We want to find the biaxial strain in the (001) plane at which the density of TaNbV2N4 (Pmm2) comes to 9.066 g/cm³, to within 0.020 g/cm³, using PBE calculations in CP2K 2026.2. The setup allows runs at 0, +1, +2 and +3 % only, and nothing in between.

The first run, at +2 %, gives 8.816 g/cm³. Our current value was too low. Physics helps here: stretching a crystal usually lowers its density. That fixes the side of the next setting, +1 %, and the run there gave 8.946 g/cm³. Drawing a straight line through the last two results puts the target at roughly +0.1 %. The next run was therefore at 0 %, the nearest available setting, and gives 9.077 g/cm³. The value is within the tolerance, and we stopped the search at this point, after three runs in total.